The question here is which of 12 crystals that contain selenium has a bulk modulus of 49 GPa, to within 1 GPa. I calculated the bulk modulus of the candidates one after another with Stillinger-Weber, using LAMMPS. Earlier calculations provide the mean nearest-neighbour distance for each of the candidates. These values are collected in the table below.

| candidate | structure | mean nearest-neighbour distance (Å) |
|---|---|---|
| Cd5Se4S | Imm2 | 2.58 |
| Zn4TeSe2S | Ama2 | 2.44 |
| Zn4Hg4Te3SeS4 | P3m1 | 2.46 |
| Cd5HgSe6 | P31m | 2.62 |
| Zn3CdSeS3 | Pm | 2.38 |
| Zn3HgSe4 | P-4m2 | 2.48 |
| Hg6Te3Se2S | P3m1 | 2.65 |
| ZnHg3Se2S2 | P3m1 | 2.51 |
| CdHgSeS | I-4m2 | 2.56 |
| Cd5HgSe4S2 | P3m1 | 2.58 |
| ZnHgTeSe | Pmm2 | 2.57 |
| Hg8Te4SeS3 | P3m1 | 2.62 |

Earlier results for crystals that contain selenium show that those with a larger mean nearest-neighbour distance mostly have a lower bulk modulus. I used this trend to guide the choice of candidates.

1. The first candidate was Cd5HgSe6, for which I obtained a bulk modulus of 53 GPa.
2. Since the result is above the target, the next candidate was Hg6Te3Se2S, with a larger mean nearest-neighbour distance of 2.65 Å. This gave 48 GPa.

With this result inside the tolerance, I identified this crystal as the one sought.